Finding the biaxial strain in the (0001) plane that gives Sc2AlGaO6 (P-6m2) a chosen mean nearest-neighbour distance

The task is to find the biaxial strain in the (0001) plane at which the mean nearest-neighbour distance of Sc2AlGaO6 (P-6m2) reaches 1.937 Å, within 0.001 Å. We answer this with r2SCAN calculations in VASP 6.6.1. The available settings are -3.6, -2.4, -1.2 and 0 %. Calculations at any other setting cannot be requested.

Our first setting is -3.6 %. The result is 1.925 Å. The next run uses -2.4 %. It was chosen because the value so far is too low and because stretching a crystal usually moves its atoms apart. The result is 1.931 Å. A straight line through the last two runs reaches the target at about -1.2 %. The nearest setting available is -1.2 %, which gives 1.937 Å. Since this is close enough to 1.937 Å, within the tolerance, no further runs are needed. The search took three runs in total.

All runs described so far are summarized below, listed in the order they were performed.

```
strain (%),mean nearest-neighbour distance (Å)
-3.6,1.925
-2.4,1.931
-1.2,1.937
```